Finding a crystal with a given effective electron mass among crystals of space group I-42m

Target effective electron mass 0.192 mₑ, tolerance 0.030 mₑ, among 11 crystals of space group I-42m. Calculations one candidate at a time, PBE in the unnamed plane-wave code.

Minimum direct gap of each candidate, from earlier calculations:

\begin{tabular}{lr}
\hline
candidate & minimum direct gap (eV) \\
\hline
Zr3HfS8 & 1.1 \\
Be3CdO4 & 3.0 \\
ZrHf2SnO8 & 3.7 \\
SrCaHf2O6 & 4.2 \\
SrSn2PbO6 & 1.7 \\
Zr3HfSe8 & 0.7 \\
Zr2GeSnO8 & 2.4 \\
ZrHf2SnSe8 & 0.7 \\
LaLuAl2O6 & 3.9 \\
Li2CdGeSe4 & 1.3 \\
Na3VO4 & 4.0 \\
\hline
\end{tabular}

Among crystals of space group I-42m, those with a larger minimum direct gap have mostly had a larger effective electron mass in earlier results. The choice follows this trend.

First run on Be3CdO4: 0.371 mₑ.

Since the value is above the target, Zr2GeSnO8 follows, with its smaller minimum direct gap of 2.4 eV. It gives 0.418 mₑ.

The value for Zr2GeSnO8 went the wrong way. The minimum direct gap is evidently not the only factor. A smaller minimum direct gap should lower the result. Candidate Li2CdGeSe4 (1.3 eV) gives 0.174 mₑ.

That matches the target within tolerance. The search ends with this crystal.